The aim is to find the biaxial strain in the (11-20) plane at which Ta2W3MoN6 (P3m1) has a density of 12.13 g/cm³, to within 0.01 g/cm³. Runs are made with PET-OMat-S in UPET. Only the following settings can be run: 0, +1, +2 and +3 %.

A first calculation at +1 % gives 12.21 g/cm³.

Current value: too high. Because stretching a crystal usually lowers its density, the search moves toward +3 %. Result: 12.02 g/cm³.

From the last two results, a straight line meets the target at roughly +1.8 %. The run at +2 %, the closest available, gives 12.13 g/cm³.

With this, the target 12.13 g/cm³ is met within the tolerance. The search is complete.